At which biaxial strain in the (0001) plane does the effective hole mass of Al3Ga5Se8 (P3m1) come to 0.34 mₑ, within 0.01 mₑ? Calculations with PBE+D3(BJ) in SIESTA 5.4.2 answer the question. The crystal structures come from an earlier relaxation with r2SCAN+D3(BJ). A run is possible at -2, -1, 0, +1 and +2 %, and at no setting in between or beyond.

The first run, at 0 %, gives 0.37 mₑ. That is too high, and one run does not show which way to go, so a second run follows at -2 %. It gives 0.42 mₑ. From a linear estimate through the last two points, the target lies near +1.2 %. We take +1 %, the nearest setting, and get 0.34 mₑ. The result is close enough to the target, and no further run is needed.